Our target is an elastic constant C12 of 269.25 GPa, with a tolerance of 4.00 GPa. The candidates are 11 crystals that contain antimony. We compute their elastic constants C12 one by one with rev-vdW-DF2 in VASP. We already know the mean nearest-neighbour distance for every candidate from earlier calculations. They are collected in the following table.

| candidate | mean nearest-neighbour distance (Å) |
|---|---|
| ScSbSe3 (R3m) | 2.73 |
| BSbN2 (P-3m1) | 1.84 |
| B3SbN2 (R32) | 1.59 |
| Sb4Se3 (R-3m) | 2.89 |
| B2SbN3 (P6_3/mcm) | 1.57 |
| ScNiSb (half-Heusler) | 2.63 |
| BiSbSe3 (R3m) | 2.89 |
| ScPdSb (half-Heusler) | 2.75 |
| ScPtSb (half-Heusler) | 2.75 |
| BiSbS3 (R3m) | 2.75 |
| Ag2PbSbI (P3m1) | 2.87 |

Earlier results give us a guide for crystals that contain antimony. In them, the mean nearest-neighbour distance and the elastic constant C12 mostly move in opposite directions. So a larger mean nearest-neighbour distance points to a lower elastic constant C12.

1. We start with BiSbS3. The calculation gives 27.35 GPa.
2. The last result lies below the target. We pick B2SbN3, since its mean nearest-neighbour distance of 1.57 Å is smaller. Its result is 268.84 GPa.

The result agrees with the target 269.25 GPa within the tolerance. The search ends with this crystal after two runs.